We looked for the biaxial strain in the (001) plane that brings the volume per atom of PbS (rock salt) to 25.9 Å³ (tolerance 0.1 Å³), calculating with PBEsol in VASP. Only 0, +1.2, +2.4 and +3.6 % can be used as settings for the runs.

The first run, at +2.4 %, gives 26.8 Å³.

Because stretching a crystal usually gives it more volume, a result that is too high calls for a move towards 0 %. That run gives 25.7 Å³.

Since 0 % and +2.4 % bracket the target, the next run is at +1.2 %, which gives 26.3 Å³.

Neither 0 % nor +1.2 % gets within the tolerance of the target, although 25.9 Å³ lies between their results and the two settings are neighbours. The nearer is 0 %, giving 25.7 Å³. Interpolating linearly gives about +0.4 %.